The aim was to find the biaxial strain in the (001) plane that brings the band gap of SiGe5N8 (I-4) to 2.683 eV, within a tolerance of 0.030 eV, on the basis of LDA calculations carried out in SIESTA 5.4.2. All calculations were carried out on structures that had been relaxed beforehand using PBEsol. Runs can be carried out only at -2.4, -1.2, 0, +1.2 and +2.4 %, with no intermediate settings.

We began at 0 %, which yields 2.410 eV. The result lies below the target. Because the direction of change is not yet known, a second run at −2.4 % was performed, which gives 2.675 eV. This agrees with the target of 2.683 eV within the tolerance, and the search therefore ends here.